Finding the shear strain between [0001] and [11-20] at which LiTaO3 (R3c) has the mean nearest-neighbour distance we want

Here is the question. At which shear strain between [0001] and [11-20] does the mean nearest-neighbour distance of LiTaO3 (R3c) reach 1.935 Å, within 0.001 Å? We answer it with r2SCAN calculations in VASP. Nothing between the listed points is computed. The available settings are 0, +1.12, +2.25 and +3.38 %.

First try: 0 %. That gives 1.940 Å. With the extreme setting yielding an excessive value in the first run, the remaining candidates all lie on a single side. The subsequent calculation at +1.12 % returns 1.938 Å. Still short of the target, though moving the right way. At +2.25 % we get 1.935 Å. This is close enough to 1.935 Å. We are done, after three runs.